# The maximum atomic spin moment of crystals of space group F-43m: a targeted search

Among 9 crystals of space group F-43m, a crystal is sought whose maximum atomic spin moment equals 6.9 μB to within 0.2 μB. Candidates are calculated one after the other with PBE+U in VASP.

The table below gives, for each candidate, the volume per atom from earlier calculations.

```
candidate	volume per atom (Å³)
Co5HgO8	10.4
Gd4InIr	27.8
Tl4FeF7	25.0
Eu4AlTl	36.4
TiNi4GeO8	10.4
MnZnNi4O8	10.4
Mn4ZnAlO8	11.2
NiAg4F7	18.3
Mn4CoHgO8	12.1
```

Among crystals of space group F-43m, a larger volume per atom has mostly gone with a larger maximum atomic spin moment in earlier results, and the search makes use of this.

The search begins with NiAg4F7, which gives 1.8 μB. Since the value is too low, a candidate with a larger volume per atom follows, namely Eu4AlTl with 36.4 Å³. The calculation gives 6.8 μB. The result matches the target of 6.9 μB, so this is the crystal that was looked for.